Using PET-MAD-S 1.6 in UPET, we calculate the maximum zone-centre phonon frequency without LO shift of 11 crystals that contain sodium one at a time until we find one at 366.76 cm⁻¹, within 10.00 cm⁻¹. For each candidate, the volume per atom is known from previous calculations, as listed below.

| candidate | structure | volume per atom (Å³) |
|---|---|---|
| K2Na3F5 | I4/mmm | 15.2 |
| NaAu2 | cubic Laves | 20.3 |
| Na2O | rutile | 16.3 |
| NaY2Zn8In | Pmm2 | 18.6 |
| NaSnIBr2 | P4/mmm | 41.0 |
| NaCu2SbS4 | I-42m | 21.6 |
| Na7Pt4Sb | R3 | 25.5 |
| Na2TiMoO6 | P4/mmm | 11.5 |
| Ba6NaSc | P-6m2 | 52.0 |
| NaSb | P4/mmm | 25.7 |
| NaTlF4 | R-3m | 13.4 |

A useful guide comes from earlier results for crystals that contain sodium: where the volume per atom is larger, the maximum zone-centre phonon frequency without LO shift is mostly lower. A first run for Na7Pt4Sb yields 234.83 cm⁻¹. Since the value is too low, we picked NaY2Zn8In, which has a smaller volume per atom of 18.6 Å³. The result is 239.24 cm⁻¹. The result is below the target, which points to a crystal with a smaller volume per atom. Next is Na2TiMoO6 (11.5 Å³), giving 847.75 cm⁻¹. Drawing a straight line through the last two results, we expect the target at a volume per atom of roughly 17.1 Å³. Na2O, with 16.3 Å³, is the nearest remaining candidate and gives 360.20 cm⁻¹. That matches the target of 366.76 cm⁻¹ within the tolerance, and the search ends after four runs.